Finding the biaxial strain in the (11-20) plane that gives MgNi3O4 (Pm-3m) a chosen in-plane stress

This part searches for a value of the biaxial strain in the (11-20) plane that brings the in-plane stress of MgNi3O4 (Pm-3m) to -4.240 GPa. Results within 0.800 GPa count as a match. The method is PBEsol, and the program is VASP. We were limited to runs at -2.4, -1.2, +1.2 and +2.4 %.

The first calculation is at -2.4 %. The result is -8.765 GPa. So far the result is too low. Since more stretching needs more tensile stress, the next setting should be +1.2 %. The run with +1.2 % gives 3.960 GPa.

I drew a straight line through the last two results. It meets the target at about -1.1 %. The nearest setting is -1.2 %, which gives -4.264 GPa. The target is met at -1.2 %. The value there is -4.264 GPa. The whole search used three runs.